**Finding a crystal with a set formation energy among crystals of space group C2**

This search covers 8 crystals of space group C2 and looks for a formation energy of -1.46 eV/atom within 0.05 eV/atom, using PBEsol as implemented in VASP 6.6.1 for one candidate after another.

The following table collects the mean nearest-neighbour distance of the candidates from earlier calculations.

| candidate | mean nearest-neighbour distance (Å) |
|---|---|
| ZrSi2Ge3N8 | 1.78 |
| Ge3CO8 | 1.61 |
| ZnHgSiSe2S2 | 2.29 |
| Si3CO8 | 1.52 |
| Zn3SiGe2P6 | 2.31 |
| AuAsP2O7 | 1.64 |
| Cd2SiGeAs2P2 | 2.37 |
| Sn3CO8 | 1.77 |

Earlier results for crystals of space group C2 show that those with a larger mean nearest-neighbour distance mostly have a higher formation energy. We use this to guide the choice among the candidates. Our first calculation is for AuAsP2O7: -1.53 eV/atom. Below target, so we go to ZrSi2Ge3N8, whose mean nearest-neighbour distance is larger at 1.78 Å. Result: -0.67 eV/atom. The result is above the target. We move to a smaller mean nearest-neighbour distance and pick Sn3CO8 (1.77 Å), which gives -1.46 eV/atom. This is close enough to the target of -1.46 eV/atom, and the search ends with this crystal after three runs.